You wanted to know what pressure brings the lattice parameter a of TiSi2O6 (C2) to 8.9871 Å, give or take 0.0400 Å. I ran PBE calculations in VASP 6.6.1 to find out. Bear in mind that the only settings available for runs are 0, 2.5, 5, 7.5 and 10 GPa.

To begin with I did a run at 2.5 GPa and got 9.2180 Å. So far the value had come out too high. As pressure usually shortens the lattice parameters, the sensible next step was 7.5 GPa, and that run gave 8.7952 Å. Fitting a straight line to the last two runs points to about 5.2 GPa. The run at 5 GPa, as close to that as the settings allow, gave 8.9910 Å. That falls within the tolerance, so no further runs were needed.

For reference, here are all the runs described above, in the order I did them.

| pressure (GPa) | a (Å) |
|---|---|
| 2.5 | 9.2180 |
| 7.5 | 8.7952 |
| 5 | 8.9910 |